Screening crystals that contain vanadium for a specified Fermi velocity

To find a crystal with a Fermi velocity of 6.85 ×10⁵ m/s, within 0.20 ×10⁵ m/s, among 12 crystals that contain vanadium, the candidates are calculated successively with PBEsol in ABINIT. The table below lists the mean nearest-neighbour distance of each candidate, taken from earlier calculations.

```
candidate,mean nearest-neighbour distance (Å)
VN (NiAs type),2.05
VW3 (Fm-3m),2.69
VW2 (Fmmm),2.63
ZrVCN (R3m),2.14
VN (rock salt),2.04
VRuSi (half-Heusler),2.45
VMo (CsCl type),2.63
V2GeSn (P3m1),2.52
VRe (CsCl type),2.60
VBeFe2 (Heusler),2.35
VRuN2 (P-6m2),2.05
NbVN2 (P-6m2),2.11
```

For crystals that contain vanadium, earlier results suggest that a larger mean nearest-neighbour distance usually accompanies a higher Fermi velocity, and the candidates are chosen with this in mind.

1. The first candidate is VN (rock salt), for which the Fermi velocity comes out as 4.56 ×10⁵ m/s.
2. The result lies below the target. A candidate with a larger mean nearest-neighbour distance is therefore selected, namely VBeFe2, at 2.35 Å, and its calculation yields 2.37 ×10⁵ m/s.
3. Contrary to the rule of thumb, the calculation for VBeFe2 moves the result away from the target, so factors other than the mean nearest-neighbour distance must play a part. The search continues. To raise the result, the search moves to a larger mean nearest-neighbour distance, selecting VW3 (2.69 Å). The value obtained is 7.37 ×10⁵ m/s.
4. Being too high, this value points to a crystal with a smaller mean nearest-neighbour distance. VMo, with 2.63 Å, is calculated next and gives 6.91 ×10⁵ m/s.

Accordingly, this is the crystal that was looked for, and no further candidates need be examined.